We want to find the thickness of a film with (111) faces at which SrCl2 (fluorite) has a minimum direct gap of 6.841 eV, to within 0.020 eV. The calculations use HSE06@PBE in GPAW 26.7.0. The crystal structures had been relaxed beforehand, using PBEsol. Only the settings 4, 8, 12 and 16 Å can actually be computed here.

A first run at 16 Å comes out at 6.917 eV. We started at the edge of the range and landed too high. From here the search can only go one way, so we try 8 Å. This gives 6.845 eV. This is within the tolerance, and no further runs are needed.